Searching crystals that contain oxygen for a chosen shear modulus

The target is a shear modulus of 68.83 GPa, with a tolerance of 2.00 GPa. There are 10 crystals that contain oxygen to choose from. We calculate them one at a time, with r2SCAN in the unnamed code. Earlier calculations give the volume per atom of each candidate. The table below lists these values.

```
candidate,structure,volume per atom (Å³)
CeO2,fluorite,13.4
ZnCdO2,Cm,13.8
BaSiO3,cubic perovskite,10.9
SnO2,fluorite,10.8
ZnO,wurtzite,11.8
LaWO4,Cmmm,14.4
Y2CuO4,I4/mmm,12.3
ZnCd5O6,P31m,15.4
CdO,wurtzite,16.2
SrTiO3,R3m,12.0
```

For crystals that contain oxygen, a larger volume per atom mostly goes with a lower shear modulus. Earlier results show this. It helps us pick the next candidate.

The search starts at ZnO. There the shear modulus is 42.00 GPa.

The target is higher than this. We move to a crystal with a smaller volume per atom. That is SnO2, at 10.8 Å³. The result is 68.20 GPa.

So this crystal matches the target of 68.83 GPa. We can stop the search now.